Search among 13 crystals that contain scandium for a band gap of 2.89 eV, tolerance 0.20 eV. Method: r2SCAN in the unnamed plane-wave code, one candidate per run.

The table lists the mean nearest-neighbour distance for each candidate, from earlier calculations.

| candidate | structure | mean nearest-neighbour distance (Å) |
|---|---|---|
| ScTaRu2 | Heusler | 2.7406 |
| Sc3Ga2InN6 | Cm | 2.1815 |
| Sc3AlN | Pm-3m | 2.3841 |
| LiSc2Co | Heusler | 2.7773 |
| ScAlN2 | Cmmm | 1.9381 |
| ScCu | CsCl type | 2.8018 |
| Sc2C | R-3m | 2.2852 |
| ScNbSi2 | Pmc2_1 | 2.5358 |
| La2LuScO6 | P3m1 | 2.2340 |
| YScO3 | R32 | 2.1513 |
| Sc3GaN4 | P4/mmm | 2.1670 |
| Sc2AlN3 | P4/mmm | 2.1206 |
| Sc4AlGaAs6 | P3m1 | 2.5519 |

Guide for the choice: among crystals that contain scandium, a larger mean nearest-neighbour distance has mostly come with a smaller band gap in earlier results.

1. Run 1 is ScCu. The band gap comes out at 0.00 eV.
2. Too low, so we look for a smaller mean nearest-neighbour distance. Sc2C has 2.2852 Å. It gives 0.00 eV.
3. The value falls short. A crystal with a smaller mean nearest-neighbour distance should help. ScAlN2, at 1.9381 Å, gives 2.88 eV.

This is the crystal that was looked for. The search ends after three runs.